Determination of the strain along [0001] under uniaxial stress at which AlGaCu2O4 (P-3m1) attains a target volume per atom

The aim was to find the strain along [0001] under uniaxial stress for which the volume per atom of AlGaCu2O4 (P-3m1) equals 10.405 Å³ to within 0.008 Å³. To this end, PET-MAD-S 1.6+D3(BJ) calculations were run with UPET 0.3.1. Calculations can be performed only at the following settings: -1, 0, +1 and +2 %.

The starting point was 0 %, for which 10.294 Å³ was found. So far the result is too low. It is known that stretching a crystal usually gives it more volume. Accordingly, +2 % is chosen as the next setting, and 10.404 Å³ is obtained. The target of 10.405 Å³ is thus met within the tolerance, and the search is ended after two runs.